Our task is to find the share of As replaced by Sb for which the longitudinal speed of sound of BAs (zinc blende) comes to 6.983 km/s, allowing a deviation of 0.090 km/s. The calculations are done with PBEsol in VASP. The calculations can only be run at the following settings: 0, 33.3, 66.7, 83.3 and 100 %.

We begin at 83.3 % and obtain 6.196 km/s. The value is too low so far. Since one result says nothing about the direction, we try a second setting, 100 %, and obtain 5.995 km/s.

The last two runs define a straight line, and it meets the target at about 18 %. Since 33.3 % is the nearest setting we can use, we run there and find 6.981 km/s. This result meets the target within the tolerance, so we stopped the search at this point.